A screen of crystals of space group P3m1 that contain silver by maximum zone-centre phonon frequency without LO shift

The aim is to find, among 10 crystals of space group P3m1 that contain silver, a crystal with a maximum zone-centre phonon frequency without LO shift of 185 cm⁻¹ within 9 cm⁻¹. Candidates are calculated one after another with PET-MAD-S 1.6 in UPET 0.3.1.

For each candidate, the mean nearest-neighbour distance is already available from earlier calculations.

```json
[
  {"candidate": "CuAgRhIr", "mean nearest-neighbour distance (Å)": 2.6548},
  {"candidate": "Cu2AgSn", "mean nearest-neighbour distance (Å)": 2.6537},
  {"candidate": "NaAgF2", "mean nearest-neighbour distance (Å)": 2.3411},
  {"candidate": "CuAgB2H8", "mean nearest-neighbour distance (Å)": 1.3329},
  {"candidate": "InAgAu3", "mean nearest-neighbour distance (Å)": 2.7607},
  {"candidate": "InCuAgAu", "mean nearest-neighbour distance (Å)": 2.7443},
  {"candidate": "InCu2Ag", "mean nearest-neighbour distance (Å)": 2.6381},
  {"candidate": "Ag2ICl", "mean nearest-neighbour distance (Å)": 2.6615},
  {"candidate": "InAg9SnBi", "mean nearest-neighbour distance (Å)": 2.9615},
  {"candidate": "CuAgIrRu", "mean nearest-neighbour distance (Å)": 2.6444}
]
```

Earlier results for crystals of space group P3m1 that contain silver show that those with a larger mean nearest-neighbour distance mostly have a lower maximum zone-centre phonon frequency without LO shift. This guides the choice of candidates.

We start with Cu2AgSn, which gives 175 cm⁻¹. The result lies below the target. The next candidate therefore has a smaller mean nearest-neighbour distance: InCu2Ag, at 2.6381 Å, which gives 184 cm⁻¹. With this result, the search has found its crystal after two runs.